Runs with PET-OMat-S in UPET determine the biaxial strain in the (11-20) plane at which Zr3HfC3N (R3m) has a density of 8.292 g/cm³, within 0.010 g/cm³. Runs are possible at -0.8, 0, +0.8 and +1.6 % only.

Starting at +1.6 %, the calculation gives 8.000 g/cm³.

The current value is too low. It is known that stretching a crystal usually lowers its density. This points the search to +0.8 %, and the run there gives 8.095 g/cm³.

A linear estimate from the last two runs puts the target near -0.86 %. The run at -0.8 %, the closest setting available, gives 8.287 g/cm³.

With this result inside the tolerance, the search concludes after three runs.